The search concerns MgO (rock salt) and asks which isotropic strain brings its pressure to -8.8 GPa, within 0.5 GPa. The answer is obtained from r2SCAN calculations in the unnamed plane-wave code. Calculations are available only at +0.5, +1, +1.5, +2, +2.5 and +3 %.

Starting at +3 %, the calculation gives -12.3 GPa. The value obtained so far is too low. Since compressing the lattice raises the pressure, the next setting is +2.5 %, which gives -10.6 GPa. The last two results, joined by a straight line, point to about +1.97 %. The nearest available setting is used, at +2 %, and gives -8.8 GPa. The value is thus close enough to the target of -8.8 GPa, and the search concludes.